### Zr2TaNbN4 (P-6m2): density against biaxial strain in the (11-20) plane

Calculations with PBE in GPAW 26.7.0 are used to find a suitable biaxial strain in the (11-20) plane for Zr2TaNbN4 (P-6m2). The target is a density of 9.218 g/cm³. The tolerance is 0.010 g/cm³. The available settings are limited to -0.75, 0, +0.75 and +1.5 %.

The search starts at +0.75 %. The result is 9.316 g/cm³.

The current value is too high. It is known that stretching a crystal usually lowers its density. The search therefore moves to +1.5 %, which gives 9.218 g/cm³. The result matches the target of 9.218 g/cm³ within the tolerance. No further runs are needed.